**Exercise: choosing among crystals that contain palladium by density of states near the Fermi level**

Task: search 10 crystals that contain palladium for a density of states near the Fermi level of 0.17 states/eV per atom within 0.02 states/eV per atom, running LAK in VASP for one candidate at a time.

Start from mean nearest-neighbour distance, known for each candidate from earlier calculations.

```json
[
  {"candidate": "Cu3Pd", "structure": "Cu3Au type", "mean nearest-neighbour distance (Å)": 2.6570},
  {"candidate": "PdPtSi2", "structure": "Pmc2_1", "mean nearest-neighbour distance (Å)": 2.4406},
  {"candidate": "InPd", "structure": "CsCl type", "mean nearest-neighbour distance (Å)": 2.8989},
  {"candidate": "PdSb", "structure": "P6_3/mmc", "mean nearest-neighbour distance (Å)": 2.7349},
  {"candidate": "AlPd", "structure": "CsCl type", "mean nearest-neighbour distance (Å)": 2.6773},
  {"candidate": "Ni2Pd2SiGe", "structure": "P4mm", "mean nearest-neighbour distance (Å)": 2.3774},
  {"candidate": "CaPd2Si2", "structure": "I4/mmm", "mean nearest-neighbour distance (Å)": 2.5798},
  {"candidate": "Fe3Pd2Pt", "structure": "P4/mmm", "mean nearest-neighbour distance (Å)": 2.7213},
  {"candidate": "NiPd2PtGe2", "structure": "P-4m2", "mean nearest-neighbour distance (Å)": 2.4801},
  {"candidate": "Ga2Pd", "structure": "antifluorite", "mean nearest-neighbour distance (Å)": 2.6156}
]
```

Guide: in earlier results for crystals that contain palladium, the density of states near the Fermi level is mostly higher where the mean nearest-neighbour distance is larger. Calculating PdSb first yields a density of states near the Fermi level of 0.68 states/eV per atom. Since the value is too high, Ni2Pd2SiGe follows, its mean nearest-neighbour distance being smaller at 2.3774 Å. It yields 0.16 states/eV per atom. The search ends here: this crystal is the one sought, after two runs.